Finding the strain along [001] under uniaxial stress that gives ZnAl4Pt (I422) the mean nearest-neighbour distance we want

Our goal here is a mean nearest-neighbour distance of 2.5937 Å for ZnAl4Pt (I422), within 0.0010 Å. We vary the strain along [001] under uniaxial stress and calculate each setting with PET-OMAD-S in UPET 0.3.1. We can only run calculations at -1.6, -0.8, 0, +0.8 and +1.6 %, so those are the settings we have to work with.

Running first at +0.8 %, we get 2.6102 Å.

Right now we are too high. Here the physics helps: stretching a crystal usually moves its atoms apart. That points us to 0 %, which gives 2.6046 Å.

Fitting a straight line to the last two results, we land at roughly −1.56 %. The closest setting is −1.6 %, and there we get 2.5942 Å.

That is within the tolerance, so we stop here after three runs.